This section finds, by PBEsol calculations in VASP 6.6.1, the pressure at which the density of PtS (P4_2/mmc) comes within 0.030 g/cm³ of 10.713 g/cm³. Calculations are available only at 0, 2.5, 5, 7.5 and 10 GPa.

The first run, at 10 GPa, gives 10.981 g/cm³. It is known that pressure raises the density. As the value so far is too high, the search continued with 5 GPa. The result was 10.655 g/cm³. Runs at 5 GPa and 10 GPa enclose the target. The intermediate setting 7.5 GPa gives 10.821 g/cm³. No available setting reaches 10.713 g/cm³ within the tolerance. The two results that enclose it come from the neighbouring settings 5 GPa and 7.5 GPa. 5 GPa is the closer one, with 10.655 g/cm³. Linear interpolation places the target at about 5.9 GPa.